Which of 8 crystals that contain iridium has a volume per atom of 13.77 Å³, within 0.10 Å³? Candidates were calculated one at a time using MACE-MPA-0 in MACE.

The mean atomic mass was known for each candidate in advance:

```json
[
  {"candidate": "Ti4CoNi2IrSi4 (Pm)", "mean atomic mass (u)": 56.0},
  {"candidate": "Ta2Pt3Ir3B2 (P4mm)", "mean atomic mass (u)": 154.5},
  {"candidate": "Al8Cu6IrRu (Cmmm)", "mean atomic mass (u)": 55.7},
  {"candidate": "PtIrRu2Si4 (Pm)", "mean atomic mass (u)": 87.7},
  {"candidate": "NaLiIr2O6 (R3)", "mean atomic mass (u)": 51.0},
  {"candidate": "MnFe7Ni5Ir (P4mm)", "mean atomic mass (u)": 66.5},
  {"candidate": "Ni2AuIr (Pmmm)", "mean atomic mass (u)": 126.6},
  {"candidate": "CoIr2RuSi8 (P4mm)", "mean atomic mass (u)": 64.1}
]
```

For crystals that contain iridium, earlier results indicated that the volume per atom was mostly larger where the mean atomic mass was higher. The search made use of this.

The initial candidate, MnFe7Ni5Ir, yielded a volume per atom of 11.67 Å³. The value was below the target. Ni2AuIr followed, with a higher mean atomic mass of 126.6 u, and yielded 13.61 Å³. Since the value fell short of the target, Ta2Pt3Ir3B2 was chosen for its higher mean atomic mass of 154.5 u. The result was 15.58 Å³. Result: no crystal found. The rule used for the search, together with the results obtained, indicated a mean atomic mass between 126.6 u and 154.5 u. None of the candidates not yet tried lay within those limits. The closest was Ni2AuIr, at 13.61 Å³. In total, three runs were made.